# Finding the biaxial strain in the (001) plane at which NbO (Pm-3m) reaches a target volume per atom

We want the biaxial strain in the (001) plane at which NbO (Pm-3m) has a volume per atom of 12.48 Å³. A tolerance of 0.04 Å³ is allowed. The runs use PBEsol in the unnamed plane-wave code. Only -2, -1, 0, +1 and +2 % can be used as settings.

The first run is at 0 %. It gives 12.27 Å³. The current result is too low. We know that stretching a crystal usually gives it more volume. So we move to +2 %. The result there is 12.67 Å³. The linear estimate from the last two runs is about +1.1 %. We take +1 %, the closest available setting. The result is 12.47 Å³. Close enough. The search stops after three runs.